Worked exercise: finding the pressure that gives Mg2ZnSnO4 (I4mm) a chosen band gap

We want the pressure at which Mg2ZnSnO4 (I4mm) has a band gap of 1.682 eV. A deviation of up to 0.009 eV is acceptable. The calculations use PBEsol in Quantum ESPRESSO 7.5. The allowed settings are 0, 2, 4 and 6 GPa, and no others.

Step 1: run at 4 GPa. The value is 1.703 eV. We are above the target. To find the direction, we make a second run at 2 GPa. It yields 1.658 eV. Look at the neighbouring settings 2 GPa and 4 GPa. Their results bracket 1.682 eV. Both miss the tolerance. The best available choice is 4 GPa, at 1.703 eV. Interpolating linearly gives an estimate of about 3.1 GPa.